Finding the share of Si replaced by As that gives Ta2Si (I4/mcm) a set lattice parameter a

At which share of Si replaced by As does the lattice parameter a of Ta2Si (I4/mcm) come to 6.1632 Å, within 0.0007 Å? We find out with r2SCAN in the unnamed code. We can run the calculation only at 0, 6.25, 12.5 and 25 %.

Run one uses 0 % and yields 6.1688 Å.

The first run used a setting at one end of the range and gave a value that is too high. Only settings on one side remain. The next run therefore uses 12.5 %, which gives 6.1631 Å.

This is close enough. We end the search here.